Search for a target electron affinity among films that contain tellurium

The electron affinity of 9 films that contain tellurium is calculated one candidate after another with WC in PySCF 2.15.1, until one is within 0.009 eV of 3.977 eV. All structures used here had previously been relaxed with PBEsol.

Earlier calculations provide the band gap for all candidates, as listed below.

| candidate | crystal structure | film | band gap (eV) |
|---|---|---|---|
| Pb5TeSe4(100) | C2/m | 12.6 Å | 0.6 |
| PbTe(001) | rock salt | 16.1 Å | 0.7 |
| GeSnTeSe(11-20) | R3m | 8.4 Å | 0.6 |
| Pb2TeS(11-20) | R-3m | 8.7 Å | 1.0 |
| CdPbTe2(11-20) | R-3m | 4.4 Å | 1.0 |
| Rh4SbAs3Te4(001) | – | 12 Å, Sb at the surface | 0.2 |
| SnTe(001) | rock salt | 15.7 Å | 0.2 |
| AlCuTe2(110) | I-42d | 8.5 Å | 0.8 |
| Ge5Te2Se2S(11-20) | R3m | 4.0 Å | 0.8 |

Among films that contain tellurium, a larger band gap has mostly gone together with a smaller electron affinity in earlier results, and the choice was made accordingly.

1. AlCuTe2(110) is calculated first. Its electron affinity is 3.893 eV.
2. The value is under the target. Next is PbTe(001), whose band gap is smaller, at 0.7 eV. The result is 3.855 eV.
3. This result for PbTe(001) does not follow the rule of thumb, as it is further from the target. Other factors besides band gap must matter. Because the result is too low, Pb5TeSe4(100) is calculated next, as its band gap of 0.6 eV is smaller. It gives 3.977 eV.

This crystal is therefore the one that was looked for.